At which biaxial strain in the (0001) plane does the band gap of Al2Ga3InN6 (P3m1) reach 1.085 eV, within 0.006 eV? We answer this with PBE calculations in SIESTA 5.4.2. The structures used here had already been relaxed with another method, PBEsol. The available settings are -2.25, -1.5, -0.75 and 0 %, and no others can be used for a run.

The starting run at -2.25 % comes out at 1.036 eV. With the first run at one end of the range giving too low a value, the search can only continue toward the other end. The next step is -1.5 %, which yields 1.083 eV. This matches the target of 1.085 eV within the tolerance, so the search stops after two runs.